Using PBEsol in ABINIT, we calculated the band gap of one candidate at a time, looking among 14 crystals that contain zinc for a value of 1.001 eV within 0.060 eV. The structures used here had first been relaxed with a different method, PBE. For every candidate, the mean atomic mass had been known beforehand. The table below gave it.

| candidate | structure | mean atomic mass (u) |
|---|---|---|
| Zn2TeSe | P3m1 | 84.3 |
| ZnS | P6_3mc | 48.7 |
| Zn2NiAu | P4/mmm | 96.6 |
| Mg2Zn2TeSe3 | Fmm2 | 68.0 |
| ZnHg2Te3 | Imm2 | 141.6 |
| SrMgZnN2 | P2/m | 41.1 |
| ZnCuS2 | P-4m2 | 48.3 |
| ScZn2CuSe4 | I-42m | 69.4 |
| CdZnS2 | P-4m2 | 60.5 |
| MgZnTe2 | P-4m2 | 86.2 |
| ZnNiRuSn | P4mm | 86.0 |
| Zn2Hg2TeSe3 | Fmm2 | 112.1 |
| Zn5CdTe6 | P3m1 | 100.4 |
| Zn2TeSe | P-4m2 | 84.3 |

Among crystals that contain zinc, earlier results showed that the band gap was mostly smaller where the mean atomic mass was higher. The search followed this trend. A first run was made for ZnHg2Te3, giving 0.000 eV. The value lay below the target, so the search moved to a lower mean atomic mass. For Zn5CdTe6, with 100.4 u, the calculation gave 0.732 eV. From the last two results, a linear estimate gave a mean atomic mass of about 85.3 u. Of those not yet calculated, ZnNiRuSn was nearest at 86.0 u. It gave 0.000 eV. The calculation for ZnNiRuSn moved the result away from the target. The rule of thumb had not held here, so mean atomic mass could not be the whole story, and we went on. Since the value was below the target, the search moved to a lower mean atomic mass with SrMgZnN2, at 41.1 u, which gave 0.972 eV. This crystal fell within the tolerance, so the search was complete after four runs.